The biaxial strain in the (0001) plane at which MgGeN2 (R3m) reaches a chosen in-plane stress

For MgGeN2 (R3m), the in-plane stress is to be brought to −4.50 GPa, within 0.40 GPa, by choosing the biaxial strain in the (0001) plane. Calculations with optB88-vdW in CP2K at different settings settle the question. Here the available settings are -1.5, -0.75, +0.75 and +1.5 %, and results exist for no others.

The first run, at +0.75 %, gives 2.12 GPa.

The result up to now is too high. It is known that more stretching needs more tensile stress, so the setting should be changed in that sense, and we therefore try −1.5 %, obtaining −4.73 GPa. With this result inside the tolerance, the search is finished.